The target is a shear modulus of 15.52 GPa, with a tolerance of 3.00 GPa, among 16 crystals that contain aluminium. Each candidate is calculated separately with SevenNet-l3i5 in SevenNet 0.13.0. Here is the mean nearest-neighbour distance of each candidate, taken from earlier calculations:

```
candidate,mean nearest-neighbour distance (Å)
Al5GaN6 (R3),1.9055
Al2GaInP4 (P3m1),2.4085
AlW6Si (Pm-3),2.5538
Li2AlGaO4 (C2/m),1.9969
YAlGa2O6 (R3),1.9686
YAl2GaN4 (P2/m),2.0912
Al8Co3Ir5 (Pmmm),2.5188
Al5As2P3 (R3m),2.3958
Al4CuRu (I422),2.5640
AlCdSbSe (R3m),2.5859
Al3Cu5 (P-6m2),2.4109
MnAl3Ni4 (Im-3m),2.4985
AlBSbAs (R3m),2.2598
YAlGa4N6 (Cm),1.9560
Ba2AlAs (Amm2),3.0935
Zr3Hf3AlGe (R-3),2.7775
```

Among crystals that contain aluminium, a larger mean nearest-neighbour distance has mostly gone with a lower shear modulus in earlier results, so the next candidate is chosen accordingly.

1. For Al8Co3Ir5, the first candidate, the result is 78.90 GPa.
2. The result is above the target, so I moved to a crystal with a larger mean nearest-neighbour distance, namely Ba2AlAs at 3.0935 Å. It gives 14.54 GPa.

This is close enough to 15.52 GPa, and the search ends here after two runs.